Which pressure brings the lattice parameter c of NaZn2TlF6 (Pmm2) to 3.9894 Å, within 0.0060 Å? PBEsol calculations in Quantum ESPRESSO give the answer. We can run at 0, 2.5, 5 and 7.5 GPa only.

First run at 0 GPa: 4.0648 Å. The value so far is too high. Since pressure usually shortens the lattice parameters, the next run uses 5 GPa, which gives 3.9856 Å.

This meets the target of 3.9894 Å within tolerance, and no further runs are needed. Exactly 3.9894 Å would lie at about 4.76 GPa, interpolated between runs.